Search log for MnCoF4 (Cmmm): which strain along [100] under uniaxial stress gives a mean nearest-neighbour distance of 2.021 Å, with a tolerance of 0.001 Å? Each point is a PBEsol calculation in VASP. We can run at -1.6, -0.8, 0, +0.8 and +1.6 %, with nothing in between.

The search starts at 0 %, which gives 2.029 Å. Because stretching a crystal usually moves its atoms apart, a value that is too high means stepping toward -0.8 %. Result: 2.024 Å. From the last two runs, a linear estimate gives roughly -1.28 %. The closest setting that can be run is -1.6 %, and it yields 2.019 Å. Closing this search with no hit. Best result is 2.019 Å from -1.6 %. The target, 2.021 Å, falls between the results for the adjacent settings -1.6 % and -0.8 %, and a straight line between them would reach it near -1.28 %.

All runs described above are listed below in the order they were made.

```
strain (%)  mean nearest-neighbour distance (Å)
0                                         2.029
-0.8                                      2.024
-1.6                                      2.019
```